The task is to find the strain along [100] under uniaxial stress that brings the transverse strain of AlCu2Pt (C2/m) to -0.719 % within 0.070 %. To this end, calculations were performed with PBE in GPAW. Runs are possible at -2, -1, +1 and +2 % and at no other settings.

The initial run was made at -1 % and produced 0.390 %. The value obtained so far is too high. Since a crystal that is stretched in one direction usually shrinks across it, the next run was made at +2 %, which gives -0.743 %. This lies within the tolerance of the target, and the search is concluded after two runs.